The target was a volume per atom of 13.9 Å³ for AlBSbN (P3m1), with a tolerance of 0.1 Å³, and the setting to find was the pressure. All runs used r2SCAN+rVV10 in VASP 6.6.1. The calculations could only be run at 0, 2, 4 and 6 GPa.

The first run, at 0 GPa, gave 14.9 Å³. With the result too high, I used the fact that pressure lowers the volume per atom to pick the side of the next step. 4 GPa gave 14.2 Å³. A straight line through the last two runs reached the target at about 5.7 GPa. The nearest available setting was 6 GPa, which gave 13.9 Å³. The result was within the tolerance, which ended the search after three runs.